### Finding the strain along [0001] under uniaxial stress that gives MoC (WC type) its target mean nearest-neighbour distance

This part of the work searches over strain along [0001] under uniaxial stress for MoC (WC type) until its mean nearest-neighbour distance matches 2.2006 Å to within 0.0007 Å, using PBE calculations in VASP. For now, the set of settings we can run is limited to -1, -0.5, 0, +0.5 and +1 %.

Starting from +0.5 %, we get 2.2021 Å. Our current value is too high, and stretching a crystal usually moves its atoms apart. That tells us which side to search, so the next setting was 0 %, giving 2.1988 Å. This search finds no suitable setting. The results for 0 % and +0.5 %, which are neighbours, enclose 2.2006 Å without either falling inside the tolerance. +0.5 % gets closest, with 2.2021 Å, and a linear interpolation suggests about +0.27 % would be needed.